Biaxial strain in the (001) plane needed for a chosen strain normal to the plane in Mg4MnO5 (I4/mmm)

The aim here is to find the biaxial strain in the (001) plane at which Mg4MnO5 (I4/mmm) has a strain normal to the plane of -0.669 %, to within 0.100 %. The runs were done with rigid-ion Morse in LAMMPS. Bear in mind that we can only look at -2, -1, +1 and +2 %, since those are the settings for which runs can be done here.

A first calculation at -1 % yields 0.719 %. The value so far is too high. Since a crystal that is stretched in a plane usually gets thinner across it, the next setting to try is +1 %, which gives -0.670 %. That is close enough to the target of -0.669 %, and the search ends.